Target: a maximum lasting d-shell moment of 3.16 μB, within 0.10 μB, among 13 crystals that contain manganese. Candidates are computed one by one using PBEsol+DMFT in w2dynamics 1.1.5 on the bands of Quantum ESPRESSO 7.5. The geometries come from an earlier PBEsol relaxation. The calculations assume a paramagnet at 600 K.

From earlier calculations, the candidates have the following maximum instantaneous d-shell moments:

| candidate | max. instantaneous moment of a d shell (μB) |
|---|---|
| MnPbAsF (P4/nmm) | 4.408 |
| MnFeB (P4/nbm) | 1.993 |
| Sr3MnN3 (P6_3/m) | 2.209 |
| MnRu (CsCl type) | 3.307 |
| Mn4GaCo2Si (P-4m2) | 3.068 |
| La2MnZnO6 (R-3) | 3.154 |
| MnZn2 (P4/mmm) | 3.027 |
| MnInNiRh (Pmmm) | 3.935 |
| Mn3ZnGe2 (P6/mmm) | 2.522 |
| MnGe (P2_13) | 2.293 |
| MnCo2Sn (Heusler) | 3.670 |
| MnAlPt (P6_3/mmc) | 3.639 |
| MnGaNi (P6_3/mmc) | 3.405 |

Following earlier results for crystals that contain manganese, in which a larger maximum instantaneous d-shell moment mostly came with a larger maximum lasting d-shell moment, the choice is made accordingly. Starting with Mn3ZnGe2, the maximum lasting d-shell moment comes out as 1.78 μB. Since the value is too low, we pick MnGaNi with its larger maximum instantaneous d-shell moment (3.405 μB) and obtain 3.16 μB. This lies close enough to the target of 3.16 μB, which makes this crystal the answer.